Starting from 15 crystals that contain lead, candidates were calculated one by one with PBE in CP2K 2026.2 to find one with a formation energy of −0.9439 eV/atom, within 0.1000 eV/atom.

Earlier calculations had already given the volume per atom for every candidate, as shown in the following table.

```
candidate                  volume per atom (Å³)
CaTi2PbO6 (I4mm)                         13.391
MgPbSe2 (R-3m)                           25.698
CdAuPb8 (C222)                           31.378
SnPbO2 (R3m)                             19.507
PbZrO3 (cubic perovskite)                14.819
MgTi2PbO6 (I4mm)                         13.732
Ge5Pb3 (Cm)                              30.947
TaPb2BiO6 (R-3)                          15.615
VPbN2 (R-3m)                             13.281
BaSrSnPbO6 (I-4)                         15.225
Ge2PbC3 (P3m1)                           14.642
Ga2Pb (cubic Laves)                      23.845
Ni3PtSi2Pb2 (Pm)                         16.838
Zr2TiPb3O9 (Cm)                          14.382
Nb2Pb4O9 (P-3m1)                         16.480
```

In earlier results for crystals that contain lead, those with a larger volume per atom mostly also had a higher formation energy, and this trend guided the search.

The first candidate was BaSrSnPbO6, with a formation energy of −1.8845 eV/atom. Since the value was too low, SnPbO2 was calculated next, as its volume per atom of 19.507 Å³ was larger. The result was −0.9356 eV/atom. The search ended here, since this crystal was the one being looked for.